### Looking through crystals of space group R3m for a suitable shear modulus

This part looks for a crystal among 13 crystals of space group R3m whose shear modulus is 18.59 GPa, with a tolerance of 4.00 GPa. Candidates are calculated one after the other with PET-OMat-S, using UPET.

The mean nearest-neighbour distance of each candidate is already known from earlier calculations and is listed in the table below.

| candidate | mean nearest-neighbour distance (Å) |
|---|---|
| Li3GaIn | 2.747 |
| ZnCdTe2 | 2.728 |
| Ga7Sb3P4 | 2.457 |
| HgCdTe2 | 2.876 |
| NaCrSeS | 2.577 |
| Ti2Al3PtRu4 | 2.592 |
| In5SbAs3P | 2.670 |
| Al7As3P4 | 2.405 |
| Ga4InSb4P | 2.647 |
| ZnAl4As4Se | 2.460 |
| ZnCd7Te4S4 | 2.633 |
| Ti3Mo2C2N3 | 2.127 |
| SnSeS | 2.654 |

For crystals of space group R3m, previous calculations suggest that a larger mean nearest-neighbour distance usually goes together with a smaller value of the shear modulus. The search made use of this trend.

The first calculation is for HgCdTe2 and gives 13.47 GPa.

The result lies below the target, so ZnCdTe2 is tried next, as its mean nearest-neighbour distance is smaller (2.728 Å). It gives 16.21 GPa.

The result is within the tolerance, which means this crystal is the answer, found after two runs.